Target: a density of 9.91 g/cm³ for GaAg6Sn (Pmm2), within 0.02 g/cm³. Setting: biaxial strain in the (001) plane. Method: PBEsol in VASP. Calculations are available only at -1.5, 0, +1.5 and +3 %.

The search begins at -1.5 %, with a result of 10.15 g/cm³. The current result is too high. It is known that stretching a crystal usually lowers its density. The search therefore moves to +1.5 %, which gives 9.90 g/cm³. The target is reached within the tolerance. In total, two runs were made. An interpolation between the runs places exactly 9.91 g/cm³ at about +1.38 %.